For Al2B4PN5 (P3m1), the pressure was sought at which the density equals 2.37 g/cm³ to within 0.02 g/cm³, using VASP with r2SCAN+D3(BJ). Runs can be carried out at 0, 1.5, 3 and 6 GPa and at no other settings.

An initial calculation at 0 GPa resulted in 2.26 g/cm³.
It is known that pressure raises the density. Because the current value is too low, 1.5 GPa was chosen next, and it yielded 2.38 g/cm³.
The required value of 2.37 g/cm³ is reproduced within the tolerance. No further settings were tried.
An exact value of 2.37 g/cm³ would be expected at approximately 1.38 GPa, by interpolation between the runs.